**Pressure as a route to a target lattice parameter a in Ta3Nb2Ru3 (R-3m)**

Which pressure gives Ta3Nb2Ru3 (R-3m) a lattice parameter a of 5.9820 Å, within 0.0060 Å, is determined here by calculations with PET-OMat-S in UPET. Runs could be performed at 0, 3, 6 and 12 GPa and at no other settings.

The search begins at 12 GPa, which gives 5.9171 Å. The value so far was too low. Since pressure usually shortens the lattice parameters, the next run moved to 6 GPa, which gave 5.9812 Å. That result is within the tolerance, and no further runs were needed.